Search for the pressure that gives SrO (rock salt) the wanted density

At which pressure does the density of SrO (rock salt) reach 5.452 g/cm³, within 0.030 g/cm³? This was determined with LDA calculations in ABINIT. Only the settings 0, 3, 6 and 12 GPa were accessible in the calculations.

A value of 5.826 g/cm³ is obtained in the first run, at 12 GPa.
Given that pressure raises the density, and that the value so far is too high, the next setting is 6 GPa. It gives 5.587 g/cm³.
Joining the last two runs by a straight line gives an estimate of about 2.6 GPa, and the closest setting that can be used, 3 GPa, gives 5.454 g/cm³.
Since this is within the tolerance, no further runs are needed, and the search is complete after three runs.